### Finding a crystal with a target effective electron mass among crystals that contain zirconium

The aim is to find, among 8 crystals that contain zirconium, a crystal whose effective electron mass is 0.58 mₑ to within 0.01 mₑ. The effective electron mass was computed with PBEsol in ABINIT 10.8.3, one candidate at a time. The following table lists the band gap of each candidate, taken from earlier calculations.

```
candidate	band gap (eV)
PbZrO3 (P4mm)	2.13
Zr3GeO8 (P-4m2)	1.12
SrZrTeO2 (P4/mmm)	1.48
ZrSi3GeSnN8 (R3m)	0.99
Zr5HfN8 (R-3m)	0.55
Li2ZrTeO6 (R3)	2.84
ZrHfSn2O8 (C222)	3.20
ZrSi2GeO8 (Cmm2)	2.42
```

In earlier results for crystals that contain zirconium, the band gap and the effective electron mass mostly rise together, so that a larger band gap goes with a larger effective electron mass. We use this to pick candidates.

1. We started with SrZrTeO2, which gives 0.28 mₑ.
2. This is below the target, so we turned to Li2ZrTeO6, whose band gap of 2.84 eV is larger. Its result is 0.80 mₑ.
3. A straight line through the last two results puts the target at a band gap of about 2.26 eV. Of the candidates left, PbZrO3 comes nearest (2.13 eV), and it gives 0.33 mₑ.
4. Fitting a straight line to the last two results gives a band gap of about 2.51 eV for the target. The next candidate is ZrSi2GeO8 (2.42 eV), the nearest one remaining, which gives 0.50 mₑ.

After four runs, the search was stopped without a match. Read together with the selection rule, the computed values point to a band gap between 2.42 eV and 2.84 eV, but none of the remaining candidates lies in that range. Of all results, that of ZrSi2GeO8 came closest, at 0.50 mₑ.